Which share of La replaced by Y puts the mean nearest-neighbour distance of LaAlO3 (cubic perovskite) at 1.9903 Å, within 0.0030 Å? Calculations with PBEsol in VASP 6.6.1 settle it. Runs are only available at 0, 25, 50, 75 and 100 %.

I started at 75 % and got 2.0011 Å. Too high, but one run can't show which way to move. A second run at 50 %: 2.0135 Å. The last two runs, joined by a straight line, put the target near 97 %. The closest available, 100 %, gives 1.9905 Å. That meets the target of 1.9903 Å within the tolerance, so no further runs are needed.